The question addressed is which strain along [0001] under uniaxial stress brings the volume per atom of CoNi3Si4 (R3) to 10.97 Å³, within 0.01 Å³. Answers are obtained from PBEsol calculations carried out in VASP. Within this study, a crystal can be evaluated at -1, 0, +1 and +2 % only.

At 0 %, the initial calculation yields 10.93 Å³. So far the value is too low. It is known that stretching a crystal usually gives it more volume. The search therefore moves to +1 %, and the result is 10.97 Å³. The result lies within the tolerance, so the search is concluded.